# Searching among crystals that contain gallium for a target band gap

Using the unnamed code with r2SCAN, we calculate the band gap of one candidate at a time until one of the 10 crystals that contain gallium comes within 0.040 eV of 0.659 eV.

To guide the search we use the mean atomic mass, already known for each candidate and listed below.

```
candidate    structure  mean atomic mass (u)
Al3GaAs2P2         P-1                  45.3
SrGa2Ge2O8         P-3                  38.5
Ga2Ni2N         P4/mmm                  54.2
Ga3AuAs2Se2      P-4m2                  89.2
Pr3GaC           Pm-3m                 100.9
AlGaIn2Se6          Cm                  80.0
MnGaRu2        Heusler                  81.7
Ti6GaPb          P-6m2                  70.5
GaInCu2O4         C2/m                  47.0
Ga3InAs2P2          Pm                  67.0
```

For crystals that contain gallium, earlier results give a useful rule: the mean atomic mass and the band gap mostly move in opposite directions, so a higher mean atomic mass points to a smaller band gap. We let this guide the search.

We start with Ti6GaPb. Its band gap is 0.000 eV.

Too low. We therefore choose Ga2Ni2N, with a lower mean atomic mass of 54.2 u, and obtain 0.000 eV.

To bring the result up, we pick a crystal with a lower mean atomic mass, namely Al3GaAs2P2 at 45.3 u. The calculation gives 0.653 eV.

This result agrees with 0.659 eV within the tolerance, and the search ends with this crystal after three runs.